Matching a wanted mean nearest-neighbour distance among crystals that contain molybdenum

Which of 10 crystals that contain molybdenum has a mean nearest-neighbour distance of 2.202 Å, within 0.020 Å? To answer this, the candidates are calculated one at a time with r2SCAN in the unnamed plane-wave code.

The following table gives the mean atomic mass of every candidate. This property is known in advance.

| candidate | structure | mean atomic mass (u) |
|---|---|---|
| TiMoSi2Ge2 | F222 | 58 |
| ZrHfMo2Si4 | Pmm2 | 72 |
| Nb3MoN4 | P-6m2 | 54 |
| W3Mo | P4/mmm | 162 |
| TaWMo2N2 | P4mm | 97 |
| WMoSe6 | P4/n | 94 |
| TiMo2SnTe8 | C2/m | 115 |
| Ta2HgMo | Heusler | 165 |
| TaMoCN | P3m1 | 76 |
| Ba2MoO4 | I4/mmm | 62 |

Among crystals that contain molybdenum, the mean atomic mass and the mean nearest-neighbour distance mostly rise together. So a higher mean atomic mass points to a larger mean nearest-neighbour distance. This guides the next choice.

The search begins with WMoSe6, which gives 2.346 Å.

The result is too high. The next candidate is ZrHfMo2Si4, with a lower mean atomic mass of 72 u. It gives 2.560 Å.

This is further from the target than before, although the rule of thumb said otherwise. The case of ZrHfMo2Si4 shows that the mean atomic mass is not all that counts. The search goes on. Since that is too high, TiMoSi2Ge2 is run next for its lower mean atomic mass (58 u). It gives 2.538 Å.

This lies above the target. A crystal with a lower mean atomic mass is tried next: Nb3MoN4, at 54 u. The result is 2.190 Å.

This crystal fits. Four runs were made in all.